Goal for BaO (rock salt): find the biaxial strain in the (001) plane that gives an in-plane stress of -3.800 GPa, to within 0.400 GPa. Runs are done in the unnamed code at the r2SCAN level. Runs can be done only at -2.4, -1.2, +1.2 and +2.4 %.

Starting at +2.4 %, the calculation gives 2.946 GPa. So far the value is too high. Known from physics: more stretching needs more tensile stress. Next run uses -1.2 % and gives -1.872 GPa. Straight-line estimate: -2.6 %. The run at -2.4 %, nearest to it, yields -4.080 GPa. This meets the target of -3.800 GPa. Search ends.

Each run from the steps above appears here in sequence.

```
strain (%),in-plane stress (GPa)
2.4,2.946
-1.2,-1.872
-2.4,-4.080
```